Which biaxial strain in the (010) plane gives Hf2AlGa (Cmmm) the density we want?

Using PBE in CP2K, I look for the biaxial strain in the (010) plane at which the density of Hf2AlGa (Cmmm) equals 9.99 g/cm³, within 0.01 g/cm³. I can only run the calculations at -1, 0, +1 and +2 %, so the answer must be picked from these settings.

Starting at 0 %, I obtain 10.09 g/cm³. The value so far is too high. Since stretching a crystal usually lowers its density, I know which side to search on, and I try +2 % next. It gives 9.90 g/cm³. I fit a straight line to the last two runs and read off about +1.1 %. The run at +1 %, the nearest available setting, gives 9.99 g/cm³. That meets the target: at +1 %, the result is 9.99 g/cm³, after three runs in total.